Task: find the strain along [0001] under uniaxial stress at which the mean nearest-neighbour distance of In5As2P3 (R3m) reaches 2.5971 Å, within 0.0007 Å. Calculations with SevenNet-0 in SevenNet 0.13.0 answer this. Runs are possible only at 0, +0.5, +1 and +1.5 %.

Starting at 0 % yields 2.5957 Å. So far the result is too low, and stretching a crystal usually moves its atoms apart. That points to +0.5 %, which gives 2.5994 Å. With 0 % and +0.5 % adjacent and the target of 2.5971 Å between their results, the search can go no further. Each misses the tolerance. The closer one is 0 %, giving 2.5957 Å. A line through both results meets the target at about +0.19 %.